For SiS2 (Ibam), the share of S replaced by Te is varied until the formation energy is -0.327 eV/atom within 0.040 eV/atom. Each run is an rVV10 calculation in the unnamed plane-wave code. We can run at 0, 25, 50, 75 and 100 %, nothing in between.

Run one is at 25 % and gives -0.519 eV/atom. Too low. With one point the direction is unknown, so the next run is at 50 %, giving -0.319 eV/atom. The search ends with this run, as the result lies within the tolerance. Exactly -0.327 eV/atom would need about 49.0 %, interpolated between the runs.